# Crystals of space group P-6: selection by minimum optical phonon frequency

Search among 10 crystals of space group P-6 for a minimum optical phonon frequency of 80.8 cm⁻¹ (tolerance 5.0 cm⁻¹). Each candidate run separately, PBEsol in the unnamed plane-wave code.

Earlier calculations give the following bulk modulus for the candidates.

```
candidate   bulk modulus (GPa)
Ta2WN3                   334.8
TiTaVN3                  292.9
NbVN2                    340.1
Ta2VN3                   305.6
Ca3Ag3Bi2P                60.1
TaNbMoP3                 215.9
HfTaVN3                  279.2
Ca3Ag3As2P                73.0
TaWMoP3                  236.3
ZrTaVN3                  277.4
```

Earlier results for crystals of space group P-6 show that a higher bulk modulus mostly goes with a higher minimum optical phonon frequency. This guides the choice of candidates here.

NbVN2 first. Result 239.1 cm⁻¹. Too high, so the search moves to a lower bulk modulus. Ca3Ag3Bi2P, with 60.1 GPa, gives 50.5 cm⁻¹. Linear estimate: bulk modulus about 105.1 GPa. Closest remaining candidate Ca3Ag3As2P (73.0 GPa): 80.5 cm⁻¹. This is the crystal sought. Search closed.